Which of 10 crystals of space group P3m1 reaches an elastic constant C13 of 59.89 GPa, to within 8.00 GPa? Candidates are calculated in turn with SevenNet-0 in SevenNet. Values of the volume per atom, known from earlier calculations, are given for each candidate in the table below.

| candidate | volume per atom (Å³) |
|---|---|
| CoNiPd | 12.6 |
| Co3NiSiGe | 11.1 |
| TaWMoP3 | 15.0 |
| ZnIn6SiN8 | 14.7 |
| Al2GaP3 | 20.9 |
| In2CO | 16.9 |
| LaY | 34.9 |
| WSiC2 | 11.5 |
| Zn5PbTe6 | 31.9 |
| HfTiNbN3 | 10.8 |

Earlier results for crystals of space group P3m1 show that those with a larger volume per atom mostly have a lower elastic constant C13, and this guides the choice of candidates. First, ZnIn6SiN8 is calculated, giving an elastic constant C13 of 81.72 GPa. This is too high, so a crystal with a larger volume per atom is next: In2CO, with 16.9 Å³. It gives 73.45 GPa. Following a straight line through the two latest results, the target lies at a volume per atom near 20.5 Å³, so Al2GaP3 (20.9 Å³), the nearest remaining candidate, is tried and gives 54.95 GPa. The search therefore ends here, with this crystal as the one sought.